The question was which biaxial strain in the (001) plane gave ZnTe (zinc blende) a volume per atom of 29.503 Å³, within 0.040 Å³. It was answered with calculations using SevenNet-l3i5 in SevenNet. The workflow allowed runs at -0.8, 0, +0.8 and +1.6 % and at no other settings.

The search began at 0 %, which gave 29.585 Å³.

The run left the value too high. As stretching a crystal usually gives it more volume, the setting was moved to -0.8 %, and the result was 29.409 Å³.

The search ended without a setting that met the tolerance. The target of 29.503 Å³ lay between the results for the neighbouring settings -0.8 % and 0 %, but neither was close enough. The closer of the two was 0 %, with 29.585 Å³. A straight line between the two results reached the target at about -0.37 %.